Using PBE in GPAW, we searched for the strain along [110] under uniaxial stress at which the volume per atom of CrGa2Fe (P4/mmm) equalled 13.423 Å³ within 0.008 Å³. Runs could be carried out only at 0, +0.8, +1.6 and +2.4 %, so the search was restricted to these settings.

At 0 %, the first calculation gave 13.377 Å³. Given a value that was too low, and given that stretching a crystal usually gives it more volume, the search moved to +1.6 %. The calculation returned 13.477 Å³. Drawing a straight line through the last two results, we estimated the target at about +0.74 %. We ran at +0.8 %, the nearest available setting, and obtained 13.424 Å³. The value was within the tolerance of the target, which ended the search.

The following table summarises the runs in the order in which they were done.

```
strain (%)  volume per atom (Å³)
0                         13.377
1.6                       13.477
0.8                       13.424
```